I want to find, among 10 crystals of space group R3m, one with a Young's modulus of 57 GPa within 6 GPa. Each candidate is calculated separately with PBE in CP2K.

Here is the mean nearest-neighbour distance of each candidate as known from earlier calculations.

```
candidate,mean nearest-neighbour distance (Å)
SnPb3,3.00
BaTiS3,2.51
CdPbTeS,2.95
AlIn3Sb2P2,2.65
CsRbICl,3.56
AlInCdO4,2.02
ZnGeN2,1.90
AlBSb2,2.42
TaGaC2,2.02
GaAuTe2,2.71
```

I choose using a trend from earlier results for crystals of space group R3m: where the mean nearest-neighbour distance is larger, the Young's modulus is mostly lower. My first choice is AlInCdO4, which gives 106 GPa. To bring the value down I need a larger mean nearest-neighbour distance, so I calculate AlBSb2 (2.42 Å) and find 102 GPa. Too high. I move to a larger mean nearest-neighbour distance and choose GaAuTe2 (2.71 Å), which gives 32 GPa. Linear estimate: a mean nearest-neighbour distance of about 2.61 Å. Among the remaining crystals AlIn3Sb2P2 is closest, with 2.65 Å, and I find 60 GPa. The result is within the tolerance, so this is the crystal I wanted.